How to find the biaxial strain in its plane that gives ZrHf3Se8 (single layer) a wanted ionisation energy

Here we search for the biaxial strain in its plane that gives ZrHf3Se8 (single layer) an ionisation energy of 6.45 eV, with a tolerance of 0.02 eV, by running PBE0@PBE calculations in GPAW 26.7.0. Before these calculations, the crystal structures had been relaxed with a different method, PBE. Runs are available at 0, +0.75, +1.5 and +2.25 % and at no other settings.

A first calculation at +2.25 % yields 6.62 eV.

The value from the first run, made at the end of the range, is too high. The remaining settings all lie on one side, so +0.75 % comes next. It yields 6.48 eV.

We are closer but not there yet. A run further on, at 0 %, gives 6.40 eV.

No setting reaches the target within the tolerance. The target of 6.45 eV lies between the results for the neighbouring settings 0 % and +0.75 %, but neither result is close enough. The closest is +0.75 %, with 6.48 eV. A straight line between the two results reaches the target at about +0.47 %.